### Strain along the line at right angles to a shortest lattice vector under uniaxial stress required for a given minimum direct gap of ScTeCl (single layer)

This search looks for the strain along the line at right angles to a shortest lattice vector under uniaxial stress that gives ScTeCl (single layer) a minimum direct gap of 3.141 eV, allowing 0.005 eV. All runs are done in VASP with HSE06. All calculations start from structures relaxed earlier with LDA. Runs are possible only at the following settings: 0, +1.2, +2.4 and +3.6 %.

Starting point: 0 %, with a result of 3.110 eV. The first run used the outermost setting and gave a value that is too low. Only settings on one side remain, so the next run uses +1.2 %. It gives 3.143 eV. This is within the tolerance of the target, and the search stops after two runs. Interpolated between the calculated points, exactly 3.141 eV lies at about +1.13 %.